Crystals of space group Cm with a prescribed lattice parameter b

Problem: which of 11 crystals of space group Cm has a lattice parameter b of 4.10 Å, within 0.05 Å? The lattice parameter b is calculated with revPBE+D3 in SIESTA, one candidate at a time. The candidates, with their known mean atomic mass:

\begin{tabular}{lr}
\hline
candidate & mean atomic mass (u) \\
\hline
AlGa3O6 & 33 \\
ZnBe2CdSe4 & 64 \\
Al2SbP & 52 \\
ZnBe2CdTeSe3 & 70 \\
Al2SbAs & 63 \\
Al3GaO6 & 25 \\
AlInO3 & 38 \\
ZnBe2CdTe2Se2 & 76 \\
Al4Sb2AsP & 57 \\
ZnBe2CdTe4 & 88 \\
ZnBe2CdTe3Se & 82 \\
\hline
\end{tabular}

For crystals of space group Cm, earlier results indicate that the lattice parameter b is mostly larger where the mean atomic mass is higher. The choice of candidates follows this trend.

The first candidate is Al4Sb2AsP. Its lattice parameter b comes out at 4.17 Å. Since the value exceeds the target, we move to a lower mean atomic mass and take AlInO3, whose mean atomic mass is 38 u. The result is 3.14 Å. A straight line through the last two results puts the target at a mean atomic mass of about 56 u. Of the remaining candidates, Al2SbP comes nearest (52 u). It gives 4.12 Å. This is the crystal that was looked for. The search took three runs.